### A crystal with the wanted bulk modulus among crystals of space group P-43m

You want to know which of 12 crystals of space group P-43m comes to a bulk modulus of 171.3 GPa, give or take 6.0 GPa. I work through them one at a time with PBEsol in Quantum ESPRESSO 7.5.

We already have the mean nearest-neighbour distance for every candidate from earlier calculations. They are:

```
candidate	mean nearest-neighbour distance (Å)
Al3InSb4	2.6890
HfTi3Ni4Si4	2.3979
Rb4TiSe4	2.8441
Cu3AgI4	2.6058
Li4Al4Si3Ge	2.5534
Si3P4	2.2755
B4As3N	1.8354
Al4Sb3P	2.5137
Na3LiI4	2.8747
Zr3SnC4	2.1838
Al4As3P	2.4140
BeCd3Te4	2.5975
```

Earlier results for crystals of space group P-43m show that those with a larger mean nearest-neighbour distance mostly have a lower bulk modulus, and I use that to guide the choice.

The first candidate is Al3InSb4, with a bulk modulus of 51.2 GPa. That is too low, so I take a crystal with a smaller mean nearest-neighbour distance next: Zr3SnC4, whose mean nearest-neighbour distance is 2.1838 Å. It gives 144.2 GPa. The result falls short, so a crystal with a smaller mean nearest-neighbour distance comes next. For B4As3N (1.8354 Å) I get 169.4 GPa. This meets the target 171.3 GPa within the tolerance, and the search ends with this crystal.